## Adjusting pressure to reach a chosen lattice parameter a in Nb2WMo (Pmm2)

Calculations with PET-MAD-S 1.6 in UPET were used to find the pressure that brought the lattice parameter a of Nb2WMo (Pmm2) to 3.1663 Å, within 0.0050 Å. Settings available for the runs: 0, 4, 8, 12 and 16 GPa. Nothing in between could be run.

Started at 0 GPa. Result: 3.2153 Å. Result too high. Because pressure usually shortens the lattice parameters, the search moved to 8 GPa, which returned 3.1647 Å.

The search ended here, since the result was inside the tolerance. Total: two runs. Interpolated between runs: exactly 3.1663 Å at about 7.75 GPa.